Selecting among crystals of four elements by effective electron mass

Which of 10 crystals of four elements has an effective electron mass of 0.15 mₑ, within 0.01 mₑ? To answer this, the candidates are calculated one at a time with PBEsol in ABINIT.

For each candidate, the band gap is already known from earlier calculations. The following table gives these values.

| candidate | structure | band gap (eV) |
|---|---|---|
| HfSi2GeO8 | Imm2 | 2.681 |
| Mg2HfTiO6 | I4/m | 2.621 |
| LuScGa2O6 | P-3m1 | 2.582 |
| Al2Ga2SiO8 | C2/m | 3.332 |
| Ba2ZrPbO6 | P4/mmm | 0.488 |
| ZnCd3SeS3 | P3m1 | 0.655 |
| KGaGeO4 | P6_3 | 3.206 |
| YGa4InN6 | Cm | 1.274 |
| Al2GaIn3P6 | P3m1 | 0.794 |
| AlGaIn6P8 | Pm | 0.730 |

The choice is guided by earlier results. For crystals of four elements, those with a larger band gap mostly show a larger effective electron mass.

The first calculation is for Al2Ga2SiO8. Its effective electron mass is 0.38 mₑ. The value is too high. So the search moves to a smaller band gap. The next candidate is YGa4InN6 (1.274 eV), which gives 0.15 mₑ. This crystal fits. Two runs were made in all.